For GaSe (P6_3/mmc), we look for the biaxial strain in the (0001) plane at which the mean nearest-neighbour distance comes to 2.4702 Å, within 0.0010 Å. Each run is a calculation with PBE+D3(BJ) in VASP. Calculations are available only at the following settings: -1, 0, +1 and +2 %.

A first run at 0 % yields 2.4598 Å. The value so far is too low. Since stretching a crystal usually moves its atoms apart, the next setting should lie on the side this indicates, so we try +2 %. It gives 2.4731 Å. The results at 0 % and +2 % enclose the target. We therefore run at +1 %, in between, and get 2.4664 Å. The results for +1 % and +2 % enclose the target of 2.4702 Å. These two settings are neighbours, so there is nothing in between to try, and neither result lies within the tolerance. The closest result is the one for +2 %, namely 2.4731 Å. On a straight line between the two, the target corresponds to roughly +1.6 %.